The aim is to find the biaxial strain in the (0001) plane at which the minimum direct gap of Al3In2N5 (R-3m) equals 2.04 eV to within 0.01 eV. I use PBE calculations carried out with VASP. I could only run calculations at -1.2, 0, +1.2 and +2.4 %, so the answer is restricted to these settings.

My first run, at 0 %, gives 2.11 eV. The value lies above the target. With only one point I cannot tell the direction, so I try +1.2 % next and obtain 2.04 eV. The result agrees with 2.04 eV within the tolerance, which concluded the search. In total I made two runs.